Which of 8 crystals of space group R3m had a volume per atom of 14.63 Å³, within 0.90 Å³? To find out, we calculated the volume per atom of one candidate at a time, using PBE in VASP 6.6.1. The table below lists the mean atomic mass of each candidate, which was already known before the search.

| candidate | mean atomic mass (u) |
|---|---|
| Ga4InSb3As2 | 90.88 |
| Mg5Zn3O8 | 27.85 |
| Cd5Se4S | 91.00 |
| AlInAsP | 61.92 |
| AlIn4Sb3As2 | 100.14 |
| In4BiAsP2 | 100.64 |
| TiCrCN | 31.47 |
| LaCuSbCl | 89.92 |

We used a trend seen in earlier results for crystals of space group R3m: those with a higher mean atomic mass mostly had a larger volume per atom. This guided which candidate we picked.

Our first calculation was for Ga4InSb3As2, which gave 28.79 Å³. This was too high, so next we chose a crystal with a lower mean atomic mass: AlInAsP, whose mean atomic mass is 61.92 u. It gave 24.93 Å³. Too high. We moved to a crystal with a lower mean atomic mass and chose TiCrCN, at 31.47 u. Its result was 9.34 Å³. This search did not find a crystal, and it is worth seeing why it stopped. The results so far, read through the search rule, placed the wanted mean atomic mass between 31.47 u and 61.92 u, and no untried candidate lay in that range. The closest one was TiCrCN, with 9.34 Å³. In total the search took three runs.